Calculations with CP2K at the PBE+D4 level were used to find the biaxial strain in the (111) plane for which the mean nearest-neighbour distance of AlN (rock salt) lies within 0.0020 Å of 2.0034 Å. I could run the calculations only at the following settings: -1.6, -0.8, 0, +0.8 and +1.6 %.

At 0 %, the first calculation yielded 2.0144 Å. It is known that stretching a crystal usually moves its atoms apart. Because the current value was too high, this pointed to -0.8 % as the next setting, and the run there gave 2.0043 Å. The result meets the target of 2.0034 Å within the tolerance, which ended the search after two runs.